To find where the volume per atom of Ga2In2SbP3 (Cm) equals 24.85 Å³ within 0.07 Å³, we vary the biaxial strain in the (010) plane and calculate each setting with GFN1-xTB in tblite. We compute this quantity only at -1.5, 0, +1.5 and +3 %.

Starting at 0 %, we obtain a value of 25.24 Å³.

The value so far is too high. Since stretching a crystal usually gives it more volume, the next run uses -1.5 %, which gives 24.84 Å³.

The result meets the tolerance, and no further runs are needed.

Interpolating between the runs places a value of exactly 24.85 Å³ at about -1.46 %.